# Dependence of the work function of YScSb (P4/nmm) on thickness of a film with (100) faces

The thickness of a film with (100) faces is varied until the calculated work function of YScSb (P4/nmm) comes within 0.004 eV of 3.509 eV. All runs use r2SCAN in the unnamed plane-wave code. Runs are restricted to the settings 4.3, 6.4, 8.6 and 10.7 Å.

At 4.3 Å, the first run yields 3.408 eV. The value from the first run was too low, and that run already used an extreme setting. So the search can only go one way. 6.4 Å comes next and gives 3.508 eV. This result lies within the tolerance, and the search ended.